Calculations with PBEsol in VASP are used to determine the biaxial strain in the (001) plane at which In3Ag5Sb4 (Pmm2) has a mean nearest-neighbour distance of 2.953 Å, to within 0.001 Å. No settings other than -1.6, -0.8, 0, +0.8 and +1.6 % were considered in the runs.

A first calculation at 0 % gives a value of 2.944 Å. The current value is too low, and the physics offers a clear guide here: stretching a crystal usually moves its atoms apart. Following this, the search turns to +0.8 %, where the value is 2.950 Å. That moved toward the target without reaching it. Continuing in the same direction to +1.6 % gives 2.954 Å. The value falls within the tolerance, and the search stops here, having used three runs.